At which thickness of a film with (100) faces does the electron affinity of SnSiO4 (Pmn2_1) come to 6.21 eV, within 0.05 eV? This is found out here by a series of calculations with PBE, carried out in CP2K 2026.2. Before these calculations, the crystal structures had been relaxed with PBEsol. The choice of settings is limited, since a run can be set up only at 4.4, 5.9, 7.4 and 8.9 Å.

To begin with, a calculation is made at 8.9 Å. It gives 6.02 eV. The first run was made at an end of the range, and the value obtained was too low. Only the settings on one side therefore remain, so 5.9 Å is tried next. It gives 6.23 eV. The difference from the target, 6.21 eV, is now within the tolerance, so the search can be ended.